This section searches for the strain along [100] under uniaxial stress that brings the volume per atom of Ba2YCu3O7 (Pmmm) to 13.37 Å³, within 0.01 Å³. All runs use r2SCAN in VASP. For this question, the available settings are 0, +1, +2 and +3 %, and we cannot compute any values in between.

We start at +2 % and obtain 13.32 Å³. So far the result is too low. We know that stretching a crystal usually gives it more volume. This points to +3 %, which yields 13.37 Å³. The result falls within the tolerance, so no further run is needed.